For FeSi (P2_13), the question was which biaxial strain in the (111) plane would bring the density to 6.18 g/cm³, within 0.01 g/cm³. Runs with SevenNet-l3i5 in SevenNet were made to settle it. Runs could be carried out only at -2, -1, 0, +1 and +2 %, so the search was restricted to these settings.

A first run was made at +1 %. It gave 6.25 g/cm³. At this stage the value was too high. It is known that stretching a crystal usually lowers its density. The search therefore continued with +2 %, and the result was 6.18 g/cm³. With the result inside the tolerance around the target of 6.18 g/cm³, the search finished after two runs.